**Pressure required for a target minimum direct gap in Ga2Cd2O5 (P-3m1)**

We want to find the pressure that brings the minimum direct gap of Ga2Cd2O5 (P-3m1) to 0.833 eV, within 0.004 eV. The minimum direct gap is calculated with LDA+SOC, using FLEUR. All calculations used structures that had been relaxed beforehand with rev-vdW-DF2. The available settings are limited to 0, 2, 4 and 6 GPa, and no runs are possible between or beyond them.

Starting at 0 GPa, the calculation gives 0.780 eV.

The starting setting sat at the edge of what is available, and the value it produced is too low. That leaves only settings on one side. Running 2 GPa next gives 0.800 eV.

A straight line through the last two runs reaches the target at about 5.3 GPa. The nearest available setting is 6 GPa, which gives 0.868 eV.

A linear estimate from the last two runs puts the target at about 3.9 GPa. We run the nearest available setting, 4 GPa, and get 0.833 eV.

That is within the accepted range of the target, so the search finishes here.